## Crystals that contain germanium: search for a prescribed minimum direct gap

Among 12 crystals that contain germanium, which one has a minimum direct gap of 6.2 eV, to within 0.2 eV? Candidates are calculated one after the other with mBJ in VASP. The crystal structures used in these calculations had previously been relaxed with r2SCAN. The mean atomic mass is already known for each candidate and is listed in the following table.

| candidate | structure | mean atomic mass (u) |
|---|---|---|
| GeC2O6 | C222 | 21.41 |
| GeTe | R3m | 100.11 |
| SiGe5N8 | Pm | 35.95 |
| Y2Ge2O7 | Fd-3m | 39.55 |
| TlGeI3 | R3m | 131.54 |
| Ge3N4 | I-43d | 39.13 |
| TiSi2GeO8 | P-1 | 25.39 |
| KLaGeO4 | P4/nmm | 44.95 |
| Ge3N4 | Fd-3m | 39.13 |
| Ge2Sb2Te3Se2 | Cm | 103.28 |
| Si2GeSnO8 | Pm | 31.29 |
| Ti2GeO6 | C222 | 29.37 |

Among crystals that contain germanium, a higher mean atomic mass has mostly been found together with a smaller minimum direct gap in earlier results, and the search is directed accordingly. Starting with Ge2Sb2Te3Se2, the result obtained is 0.2 eV. The value lies below the target. The search therefore moves to GeC2O6, whose mean atomic mass of 21.41 u is lower, and obtains 6.3 eV. With this result the search is complete after two runs. The crystal matches 6.2 eV within the tolerance.